## Density of InSb (zinc blende) as a function of share of Sb replaced by As

This entry determines the share of Sb replaced by As at which InSb (zinc blende) attains a density of 5.666 g/cm³, within a tolerance of 0.003 g/cm³. The calculations use PBEsol and were run in the unnamed plane-wave code. Calculations can be performed only at the following settings: 0, 25, 50, 75 and 100 %.

The search begins at 100 %, where the value obtained is 5.584 g/cm³. A value that is too low at the extreme setting used first confines the search to one side. Accordingly, the next run is made at 50 % and gives 5.646 g/cm³. On a linear estimate from the preceding two runs, the target should be met near 34 %. The next run is at 25 %, the nearest setting available, and gives 5.660 g/cm³. The last step went in the right direction but not far enough. The next run, at 0 %, gives 5.667 g/cm³. The deviation from the target is within the tolerance, and the search ends here.